# Screening of crystals that contain zirconium for a set effective electron mass

The aim is to find, among 11 crystals that contain zirconium, one with an effective electron mass of 0.905 mₑ, within 0.020 mₑ. Candidates are calculated one at a time with PBE in SIESTA 5.4.2. Earlier calculations give the band gap for each candidate, as listed below.

```
candidate   structure  band gap (eV)
SrZrAl6O12         C2            3.1
ZrSn3C4         P-43m            1.6
Sr2ZrHfO6        C2/m            3.7
ZrHf2TiO8          P2            3.0
SrCaZrSnO6     P4/mmm            1.4
BaCaZr2O6        Amm2            3.3
ZrGe2SnO6       Fm-3m            1.5
Zr2SiSnO8       I-4m2            3.4
ZrHf2SiO8          P2            3.6
Zr3HfO8          C2/c            4.0
ZrTi3O8          C222            2.2
```

The choice is guided by earlier results for crystals that contain zirconium: those with a larger band gap mostly have a larger effective electron mass. Starting with BaCaZr2O6, the effective electron mass comes out as 0.774 mₑ. Too low. Next comes ZrHf2SiO8, whose band gap is larger at 3.6 eV, and it gives 0.904 mₑ. This is within the tolerance of the target, so this crystal is the one sought.